Volume per atom as a selection criterion for crystals that contain niobium

This section describes a search among 13 crystals that contain niobium for one whose volume per atom equals 9.17 Å³, within 0.20 Å³. Each candidate is calculated individually with MACE-MPA-0 in MACE. The table below gives the known mean atomic mass of every candidate.

```json
[
  {"candidate": "TiNbAl6", "structure": "C2/m", "mean atomic mass (u)": 37.83},
  {"candidate": "TiNbVN3", "structure": "P3m1", "mean atomic mass (u)": 38.96},
  {"candidate": "NbBO4", "structure": "I4_1/amd", "mean atomic mass (u)": 27.95},
  {"candidate": "LiNb2O5", "structure": "Pmmn", "mean atomic mass (u)": 34.09},
  {"candidate": "Nb3CrMoN5", "structure": "P3m1", "mean atomic mass (u)": 49.67},
  {"candidate": "TaNbC2", "structure": "R-3m", "mean atomic mass (u)": 74.47},
  {"candidate": "NbCr2", "structure": "P6_3/mmc", "mean atomic mass (u)": 65.63},
  {"candidate": "Nb4CN3", "structure": "Imm2", "mean atomic mass (u)": 53.21},
  {"candidate": "SrLi2TaNbO7", "structure": "P4/nmm", "mean atomic mass (u)": 40.61},
  {"candidate": "Ba3ZrNbSnO9", "structure": "Amm2", "mean atomic mass (u)": 57.25},
  {"candidate": "TaNbAl2O8", "structure": "I-4", "mean atomic mass (u)": 37.98},
  {"candidate": "NbAlO4", "structure": "P-4m2", "mean atomic mass (u)": 30.65},
  {"candidate": "Ta3NbAs6P2", "structure": "Cm", "mean atomic mass (u)": 95.60}
]
```

Previous calculations on crystals that contain niobium show a tendency for the volume per atom to be larger when the mean atomic mass is higher. This tendency informs the choice of the next candidate.

1. The search begins with TaNbC2. Its volume per atom is calculated to be 11.32 Å³.
2. This is too high, so a crystal with a lower mean atomic mass is chosen next: Ba3ZrNbSnO9, with a mean atomic mass of 57.25 u. It gives 14.94 Å³.
3. For Ba3ZrNbSnO9, the value departs from the target rather than approaching it. This indicates that other factors besides the mean atomic mass play a role. The search goes on. As the result is too high, a candidate with a lower mean atomic mass is taken next. For NbBO4 (27.95 u), the calculation gives 9.19 Å³.

This crystal meets the criterion, and no further candidates need to be examined.